# Crystals of space group C2: screening by effective hole mass

The effective hole mass of 10 crystals of space group C2 is calculated one candidate at a time, with PBE in VASP, until one comes within 0.07 mₑ of 1.50 mₑ. The table below lists the band gap of each candidate as obtained in earlier calculations.

<table>
<tr><th>candidate</th><th>band gap (eV)</th></tr>
<tr><td>Zr6TiGeO16</td><td>3.5</td></tr>
<tr><td>Al3InB2As4P2</td><td>0.7</td></tr>
<tr><td>Al2B3P5</td><td>1.0</td></tr>
<tr><td>HfAg2WO6</td><td>1.4</td></tr>
<tr><td>Al2B3Sb5</td><td>0.7</td></tr>
<tr><td>YSc2Ga2InN6</td><td>1.7</td></tr>
<tr><td>Al2B3As5</td><td>1.0</td></tr>
<tr><td>YSc4GaN6</td><td>0.5</td></tr>
<tr><td>Sc4Se2SO3</td><td>0.8</td></tr>
<tr><td>RbNaBi2O4</td><td>2.1</td></tr>
</table>

Earlier results for crystals of space group C2 show that a larger band gap mostly goes with a larger effective hole mass. This tendency guided the choice of candidates.

Starting with Zr6TiGeO16, the calculated value is 1.90 mₑ. Since the result is too high, RbNaBi2O4 is chosen next for its smaller band gap of 2.1 eV. Its calculated value is 1.99 mₑ. RbNaBi2O4 does not follow the rule of thumb, as its result lies further from the target. Factors other than the band gap thus contribute. The search proceeds. To lower the result, a candidate with a smaller band gap is selected: HfAg2WO6 (1.4 eV), giving 1.50 mₑ. As the result lies within the tolerance, the search ended with this crystal.